Which of these 12 crystals that contain magnesium comes to a band gap of 3.08 eV, within 0.10 eV? Each is calculated in turn with PBE using the unnamed code. Earlier calculations give the formation energy of each candidate:

\begin{tabular}{lrr}
\hline
candidate & structure & formation energy (eV/atom) \\
\hline
MgZnCd2SO3 & Pm & -1.238 \\
Mg2Cd4TeS5 & P3m1 & -0.814 \\
MgZn3Cd2O6 & P31m & -1.458 \\
Mg6Zn2CN & P4/mmm & -0.071 \\
Ca3Mg3N4 & P2/m & -0.661 \\
MgCu6O4 & P6\_3mc & -0.413 \\
Mg2ZnO3 & Immm & -2.218 \\
Mg4V2O9 & P-3c1 & -2.529 \\
MgZnSe2 & P3m1 & -0.967 \\
Sr2MgWO6 & I4/m & -2.753 \\
MgAuSn & half-Heusler & -0.449 \\
MgHfSi & P6\_3/mmc & -0.159 \\
\hline
\end{tabular}

For crystals that contain magnesium, previous calculations show a trend: as the formation energy rises, the band gap mostly falls. A higher formation energy therefore suggests a smaller band gap.

We begin with MgHfSi. Its band gap comes out as 0.00 eV.

This is too low, so a crystal with a lower formation energy is next: Sr2MgWO6, with −2.753 eV/atom. It gives 3.04 eV.

With a value this close to the target of 3.08 eV, this crystal is the answer, found after two runs.